Calculations with r2SCAN in VASP are used to find the strain along [0001] under uniaxial stress that gives CaBe2As2 (P-3m1) a density of 3.846 g/cm³, with a tolerance of 0.005 g/cm³. Runs are available at -2, -1, 0, +1 and +2 % and at no intermediate or further settings.

The run at 0 % is the first and gives 3.898 g/cm³. It is known that stretching a crystal usually lowers its density. With the current value too high, this points to +1 % as the next setting. The run gave 3.873 g/cm³.

The straight line through the two most recent results crosses the target at about +2.1 %. At +2 %, the nearest setting available, the result is 3.847 g/cm³. This is sufficiently close to the target of 3.846 g/cm³, so the search ends after three runs.